## Finding the pressure at which TiSnS4 (P3m1) reaches a target minimum direct gap

The question here is at which pressure the minimum direct gap of TiSnS4 (P3m1) reaches 1.288 eV, within 0.008 eV. Calculations with HSE06 in VASP are used to answer it. Prior to the calculations reported here, each structure was relaxed with PBE+D3(BJ). Within this work, runs are possible at 0, 0.5, 1, 1.5 and 2 GPa and at no other settings.

A first run is made at 0 GPa and gives 1.403 eV. A value that is too high at an end of the range leaves just one direction to go. So the search moves to 1 GPa. This run gives 1.330 eV.

According to a linear estimate from the last two runs, the target lies near 1.58 GPa. The closest available setting, 1.5 GPa, gives 1.285 eV. Here the tolerance is met, and the search stops after three runs in total.